### Searching crystals of space group P-3m1 for a target elastic constant C11

Which of 15 crystals of space group P-3m1 had an elastic constant C11 of 237.0 GPa, within 20.0 GPa? To find out, we calculated the elastic constant C11 of one candidate at a time, using MACE-MPA-0 in MACE.

Before starting, we collected the mean nearest-neighbour distance of every candidate from earlier calculations, as shown in the following table.

| candidate | mean nearest-neighbour distance (Å) |
|---|---|
| Ba2TiNbS6 | 2.6571 |
| MgCu2SiSe4 | 2.3519 |
| ScGa3O6 | 1.9801 |
| ZrTaN2 | 2.2415 |
| ZnNiBi2 | 2.7000 |
| AlGaHg2O4 | 2.0957 |
| HfTa2C3 | 2.2494 |
| Ti4Al2CO | 2.2772 |
| NbAlTe2 | 2.8992 |
| Cd2PbS3 | 2.7942 |
| LuScAl2O6 | 1.9333 |
| HfTi2CN2 | 2.1716 |
| LuIn2BiO6 | 2.1745 |
| TiTa2Ru3 | 2.6955 |
| RbAu3Se2 | 2.7016 |

We used a trend seen in earlier results for crystals of space group P-3m1: those with a larger mean nearest-neighbour distance mostly had a lower elastic constant C11. This guided which candidate we picked.

The first candidate was ScGa3O6, and its elastic constant C11 came out as 275.2 GPa. Too high. We moved to a crystal with a larger mean nearest-neighbour distance and chose AlGaHg2O4, at 2.0957 Å. Its result was 240.2 GPa. The value lay within the tolerance, so this crystal was the one, and the search was complete after two runs.